Using VASP 6.6.1 with revTPSS, 11 crystals of three elements are screened one at a time for an effective hole mass of 1.861 mₑ, within 0.070 mₑ. Structures used here had been relaxed beforehand with r2SCAN. Earlier calculations give the band gap for every candidate, as listed below.

| candidate | structure | band gap (eV) |
|---|---|---|
| YCrO3 | Pnma | 1.506 |
| VAgO3 | R-3 | 1.410 |
| AgNbO3 | R-3 | 2.250 |
| ZrGeO4 | Pmmn | 1.319 |
| Sc2Hg3Sb4 | P-43m | 0.403 |
| Na2Hf3Cl8 | R3m | 0.380 |
| RbAuI3 | C2/m | 0.774 |
| Na3SbO4 | I-43m | 2.423 |
| Zr3Si3N8 | R3 | 2.490 |
| In4Br3Cl | Cm | 1.071 |
| Mg4As2Se | P-6m2 | 0.775 |

Within crystals of three elements, the band gap and the effective hole mass have tended to rise together: those with a larger band gap mostly have a larger effective hole mass. This informs the choice.

Starting with RbAuI3 gives an effective hole mass of 0.429 mₑ.

With the result too low, the search moves to AgNbO3, whose band gap is 2.250 eV, a larger value. It yields 2.194 mₑ.

Too high. Moving to a smaller band gap, the next candidate is YCrO3 (1.506 eV), which gives 2.383 mₑ.

YCrO3 goes against the rule of thumb, showing that band gap does not fully determine the result. Further candidates follow. Next, In4Br3Cl, picked for its smaller band gap of 1.071 eV because the last value was too high. It returns 0.368 mₑ.

Linear estimate from the last two results: a band gap of about 1.393 eV. The closest candidate left is VAgO3, at 1.410 eV, which yields 1.884 mₑ.

Target of 1.861 mₑ met. This crystal is the one the search was after.